Target: a longitudinal speed of sound of 3.704 km/s for CdSe (wurtzite), within 0.030 km/s. Setting varied: share of Se replaced by S. Each run is calculated with PET-OMAD-S in UPET 0.3.1. Only the settings 0, 25, 50, 75 and 100 % are supported for runs.

The first run, at 75 %, gives 3.956 km/s. Too high, but a single run cannot show which way to move. The second run, at 100 %, yields 4.120 km/s. A straight line through the last two runs reaches the target at about 37 %. The nearest available setting is 25 %, which gives 3.639 km/s. The target falls between the runs at 25 % and 75 %. The next run, at 50 %, yields 3.790 km/s. Between 25 % and 50 % the result passes the target of 3.704 km/s, but both values stay outside the tolerance and no further setting is available. The best result is 3.639 km/s, at 25 %. A straight line through the two results reaches the target at about 36 %.